Target: a mean nearest-neighbour distance of 2.4738 Å for TiSeS (single layer), with a tolerance of 0.0080 Å. The setting to vary is the share of Ti replaced by Zr, and the calculations use SevenNet-l3i5 in SevenNet 0.13.0. We can only run the calculations at 0, 25, 50, 75 and 100 %.

At 75 %, the first result is 2.5577 Å. Too high so far. To learn which way to move, we add a run at 25 %, which gives 2.4972 Å. A straight line through the last two runs reaches the target at about 6 %. The nearest available setting is 0 %, which gives 2.4719 Å. That result is close enough to the target of 2.4738 Å, and we stop after three runs.